A search over the pressure for the Fermi velocity of HfTaC2 (P4/mmm)

The target is a Fermi velocity of 8.257 ×10⁵ m/s for HfTaC2 (P4/mmm), with a tolerance of 0.010 ×10⁵ m/s, and the setting to be varied is the pressure. The calculations are done with PBE in CP2K. For this question, the available settings are 0, 5, 10, 15 and 20 GPa. Runs at any setting in between cannot be made.

The first calculation, at 5 GPa, gives 8.152 ×10⁵ m/s. The value lies below the target. Since one run alone does not indicate the direction to take, a second calculation is done at 10 GPa, which gives 8.209 ×10⁵ m/s.

A linear estimate from the last two points puts the target at roughly 14.2 GPa. The next run is therefore made at 15 GPa, the nearest available setting, and gives 8.259 ×10⁵ m/s. This result lies close enough to the target, so no further runs are needed.